The aim here is to find the biaxial strain in the (10-10) plane at which AlAs (wurtzite) has a maximum zone-centre phonon frequency without LO shift of 372.78 cm⁻¹, within 1.00 cm⁻¹, using PBEsol calculations in GPAW 26.7.0. The permitted settings are fixed at -3, -2, -1 and 0 %, and no other values can be requested.

Starting at -1 % gives a value of 364.73 cm⁻¹. Since the value is too low and one run gives no sense of direction, 0 % is tried next. The result is 357.47 cm⁻¹.

A linear estimate from the last two results puts the target at roughly -2.1 %, so the next run is at -2 %. It gives 372.38 cm⁻¹. With this value inside the tolerance, the workflow finishes.